Search among 11 crystals of three elements for one with a density of 7.2 g/cm³, with a tolerance of 0.1 g/cm³. The density of each candidate is calculated in turn, with CHGNet 0.3.0 in the chgnet package.

Already available for every candidate is the mean atomic mass, listed here.

| candidate | structure | mean atomic mass (u) |
|---|---|---|
| SrCaO4 | I422 | 31.9 |
| WGeO5 | Pmma | 48.1 |
| Fe2SiSn | P-6m2 | 64.6 |
| LaCoSi | P4/nmm | 75.3 |
| Si3Ge2Sn | P3m1 | 58.0 |
| Ba2HfO4 | I4/mmm | 73.9 |
| SrAg2Hg | Cmcm | 126.0 |
| LiGa2Pd | Heusler | 63.2 |
| LiZnN | half-Heusler | 28.8 |
| Sc3Se3N | P-62m | 55.1 |
| LaGaO3 | Pnma | 51.3 |

Within crystals of three elements, earlier results mostly pair a higher mean atomic mass with a higher density. The selection follows this. For LiZnN, the first candidate, the calculated density is 4.8 g/cm³. The result lies below the target, so the search moves to a higher mean atomic mass. Ba2HfO4, at 73.9 u, gives 7.1 g/cm³. After two runs, Ba2HfO4 hits the target of 7.2 g/cm³ with 7.1 g/cm³.